This section finds the pressure that gives RbBr (rock salt) a band gap of 5.125 eV. The tolerance is 0.030 eV. r2SCAN calculations in VASP are used. The choice of setting is limited to 0, 1, 2, 3 and 4 GPa.

First run: 0 GPa, giving 4.887 eV. The search started at an end of the range. That result is too low. The remaining settings all lie on one side. We run 2 GPa next and obtain 5.183 eV.

The results at 0 GPa and 2 GPa bracket the target. We run at 1 GPa and get 5.048 eV. No available setting meets the target. The results for the neighbouring settings 1 GPa and 2 GPa bracket 5.125 eV, but both lie outside the tolerance. 2 GPa comes closest, at 5.183 eV. Between the two, a straight line gives about 1.6 GPa.